Picking one of the crystals of space group R3 that contain oxygen by its effective electron mass

This section searches 8 crystals of space group R3 that contain oxygen for one with an effective electron mass of 0.204 mₑ. A deviation of 0.009 mₑ is allowed. Each candidate is calculated separately with WC in SIESTA. The structures used here come from an earlier relaxation with PBE. The table below lists the minimum direct gap of each candidate. These values come from earlier calculations.

| candidate | minimum direct gap (eV) |
|---|---|
| LuIn3O6 | 1.66 |
| ScIn3O6 | 1.97 |
| AlGaIn2O6 | 1.95 |
| ScAl2InO6 | 3.33 |
| GaIn3O6 | 1.11 |
| Al2GaInO6 | 3.00 |
| MgTi2ZnO6 | 3.29 |
| AlIn3O6 | 1.53 |

Earlier results for crystals of space group R3 that contain oxygen show a trend. Those with a larger minimum direct gap mostly have a larger effective electron mass. We use this to guide the choice.

For the first run, I chose ScIn3O6. Its calculated effective electron mass is 0.249 mₑ. The value lies above the target. A crystal with a smaller minimum direct gap is therefore next. This is LuIn3O6, at 1.66 eV. The result is 0.207 mₑ. The target of 0.204 mₑ is met within the tolerance. The search over crystals took two runs.